Tuning the maximum zone-centre phonon frequency without LO shift of RuSe2 (Pa-3) through the pressure

This search seeks the pressure for which the maximum zone-centre phonon frequency without LO shift of RuSe2 (Pa-3) equals 301 cm⁻¹ within 1 cm⁻¹. All runs are PBEsol calculations in VASP 6.6.1. Only the settings 0, 1.5, 3, 4.5 and 6 GPa are available for calculation.

A first calculation at 0 GPa gives 283 cm⁻¹. At the starting setting, which lies at one end of the range, the value came out too low. All remaining candidates lie on one side of this setting. Of these, 1.5 GPa was run next. Its result is 288 cm⁻¹. From a straight line through the last two results, the target lies at about 5.4 GPa. The next run is at 6 GPa and gives 302 cm⁻¹. This result matches the target of 301 cm⁻¹ within the tolerance. The search ends here, after three runs.